Which thickness of a film with (110) faces gives Sn (I4_1/amd) the surface energy we want

The question here is at which thickness of a film with (110) faces the surface energy of Sn (I4_1/amd) reaches 0.663 J/m², within 0.001 J/m². We answer it with PBEsol calculations in GPAW. Only a fixed set of settings is available for runs, namely 4.1, 8.2, 12.4 and 16.5 Å.

Our first run is at 4.1 Å, with a result of 0.575 J/m². The first run already used the setting at one end of the range, and the result came out too low. That leaves only the settings on one side, so the next run uses 8.2 Å, which gives 0.663 J/m². With that, the result is inside the tolerance and no further runs are needed.